# VWO5 (I4mm): mean nearest-neighbour distance against pressure

Which pressure gives VWO5 (I4mm) a mean nearest-neighbour distance of 1.87 Å, within 0.01 Å? This is found by calculation, with MACE-MPA-0 in MACE. The available settings are 0, 3, 6 and 12 GPa, and no others.

Starting at 6 GPa, the value comes out at 1.84 Å. So far the result is too low. It is known that pressure usually brings the atoms closer together. The search therefore moves to 0 GPa, which gives 1.87 Å. The run at 0 GPa gives 1.87 Å, which meets the target of 1.87 Å.